This search goes through 15 crystals that contain selenium to find one with a band gap of 2.7 eV, within 0.1 eV. The band gap is calculated with HSE06+D3 in VASP 6.6.1, one candidate at a time. Before we start, let's look at the volume per atom of each candidate, as found in earlier calculations.

```
candidate,structure,volume per atom (Å³)
InBiSe3,R3m,27.3
Sb3As5Se12,Pm,26.0
MgSe,rock salt,19.9
Zr2Sn2SeS7,P3m1,23.7
Al5In3Se8,Cm,27.0
AlSe,P6_3/mmc,25.4
Mg2Al2Se5,P-3m1,23.2
Al3InSe4,Cm,26.5
H2SeC4N,P2_1/c,12.9
Bi4Te3SeS2,Cm,30.7
In2TeSe,P3m1,33.3
GaSe,P-6m2,25.0
ZrHfSe6,P-1,24.0
Bi3Sb3Te3Se4S2,P1,29.4
Sb2TeSe2,R3m,28.5
```

For crystals that contain selenium, earlier results show a common pattern: when the volume per atom is larger, the band gap is mostly smaller. Let's use that to pick candidates.

To start, we calculate GaSe and obtain 1.9 eV.

That falls short, so the next candidate is MgSe, with a smaller volume per atom of 19.9 Å³. Its result is 2.7 eV.

This crystal matches the target, which ends the search after two runs.